At which biaxial strain in the (001) plane does the in-plane stress of AlAs (zinc blende) reach -1.9 GPa, within 0.2 GPa? We answer this with LDA calculations in GPAW. We can run the calculation at -1.5, -0.75, +0.75 and +1.5 %, but not at any other setting.

The search begins at +1.5 %, which gives 1.6 GPa. The value so far is too high. Since more stretching needs more tensile stress, the next run moves to -0.75 %. It gives -0.9 GPa.

A straight line through the last two runs reaches the target at about -1.65 %. The nearest available setting is -1.5 %, which gives -1.8 GPa. This is within the tolerance, so the search stops here.